Calculations with rev-vdW-DF2 in VASP are used to answer one question: at which shear strain between [100] and [010] does Ge3SnTeSe3 (Pm) reach a band gap of 0.18 eV, within 0.01 eV? Runs can only be made at 0, +1.8, +3.6 and +5.4 %.

A first calculation at 0 % gives 0.30 eV. The first setting tried was the outermost one available. The value it produced was too high. Only one direction is left open. The next run uses +3.6 % and returns 0.26 eV. The change helped, yet the target is still ahead. The next run, at +5.4 %, yields 0.19 eV. That is close enough to 0.18 eV, and we can stop here.